# Determination of the biaxial strain in the (100) plane at which TiTaSi4 (Amm2) attains a specified strain normal to the plane

Calculations with PBEsol in VASP 6.6.1 are carried out at several values of the biaxial strain in the (100) plane until the strain normal to the plane of TiTaSi4 (Amm2) lies within 0.1 % of 0.6 %. Only the settings -1.6, -0.8, +0.8 and +1.6 % may be used for the runs.

The initial run is made at +0.8 % and gives -0.6 %. The value so far is too low. Since a crystal that is stretched in a plane usually gets thinner across it, the next setting is -1.6 %, which gives 1.3 %. Linear estimation from the last two runs suggests -0.72 %. Taking the nearest available setting, -0.8 %, one obtains 0.6 %. That result lies within the tolerance, and the search is complete.